# Tuning the band gap of Cs2TiIBrCl4 (I4mm) by thickness of a film with (100) faces

For Cs2TiIBrCl4 (I4mm), the question is which thickness of a film with (100) faces gives a band gap of 3.034 eV within 0.020 eV. Each run is a B3LYP calculation in the unnamed code. Before these calculations, all structures had been relaxed with LDA. Calculations are available only at 3.7, 7.4, 11.1 and 14.8 Å.

A first calculation at 11.1 Å yields 2.788 eV. Below target, direction unknown: a run at 3.7 Å gives 3.092 eV. The target lies between the results at 3.7 Å and 11.1 Å, so 7.4 Å is next. It gives 3.025 eV. With this run the target of 3.034 eV is reached within the tolerance, after three runs in all.